# Tuning the mean nearest-neighbour distance of B4AsN3 (Pmm2) by biaxial strain in the (100) plane

At what biaxial strain in the (100) plane would the mean nearest-neighbour distance of B4AsN3 (Pmm2) reach 1.653 Å, within 0.001 Å? Calculations with PBEsol in VASP were used to find out. Only a fixed set of settings was available for the simulations: -0.5, 0, +0.5 and +1 %.

The search began at 0 %, which gave 1.647 Å. The value so far was too low. Since stretching a crystal usually moves its atoms apart, the next run used +1 %, which gave 1.657 Å. Fitting a straight line to the last two runs gave an estimate of about +0.60 %. The closest available setting was +0.5 %, and it yielded 1.653 Å. The value was within the tolerance of the target, which ended the search after three runs.